At which pressure does the lattice parameter a of Ba3ZrTi2O9 (Pmm2) come to 4.012 Å, within 0.002 Å? We answer this with PET-OMAD-S calculations in UPET. The available settings are limited to 0, 1.5, 3 and 6 GPa.

We start at 0 GPa and obtain 4.055 Å. The value so far is too high. Since pressure usually shortens the lattice parameters, the next run used 1.5 GPa, which gave 4.044 Å. The last two runs, joined by a straight line, point to about 5.9 GPa. The nearest setting available is 6 GPa, which gives 4.012 Å. This is close enough to the target, and the search ends after three runs.